## Search over pressure for a set Drude plasma energy in Au (fcc)

Aim: find the pressure at which Au (fcc) has a Drude plasma energy of 9.05 eV, within 0.01 eV. The runs use PBEsol in Quantum ESPRESSO 7.5. The set-up allows 0, 2, 4 and 8 GPa only, so any answer has to come from one of these.

We begin at 0 GPa, which gives 8.95 eV.

As the opening run used the end-most setting and the result was too low, the search can only go one way from here. 2 GPa gave 9.00 eV.

The last two runs, joined by a straight line, point to roughly 4.0 GPa. Running at 4 GPa, the nearest available, gives 9.05 eV.

That is near enough to 9.05 eV. Search finished after three runs.

The runs above are tabulated here in the sequence they were done.

| pressure (GPa) | Drude plasma energy (eV) |
|---|---|
| 0 | 8.95 |
| 2 | 9.00 |
| 4 | 9.05 |